### Search over biaxial strain in the (001) plane for a chosen mean nearest-neighbour distance of ZrHfO4 (Pmmn)

Goal: find the biaxial strain in the (001) plane that brings the mean nearest-neighbour distance of ZrHfO4 (Pmmn) to 2.0791 Å, give or take 0.0010 Å. Method: PBE, code: VASP. Runs are possible only at 0, +0.8, +1.6 and +2.4 %.

A first calculation at 0 % yields 2.0715 Å.

The value so far is too low. Since stretching a crystal usually moves its atoms apart, the next setting to try is +0.8 %, which gives 2.0793 Å.

This is close enough. The answer is +0.8 %, with 2.0793 Å.

For exactly 2.0791 Å, interpolation between the runs gives about +0.779 %.